For Zn2NiPt (Pmmm), we search for the thickness of a film with (110) faces at which the mean nearest-neighbour distance equals 2.559 Å within 0.001 Å. All runs use PET-OMat-S in UPET. Runs are possible at 4.3, 6.4, 8.6 and 10.7 Å, and at no other setting.

The first run, at 4.3 Å, gives 2.539 Å. The run at the extreme setting returns a value below the target. This leaves settings on one side only, and the next candidate there is 8.6 Å. It yields 2.556 Å.

We continue in the same direction to 10.7 Å and get 2.559 Å. We accept this result, since it falls within the tolerance around the target 2.559 Å. The search ends after three runs.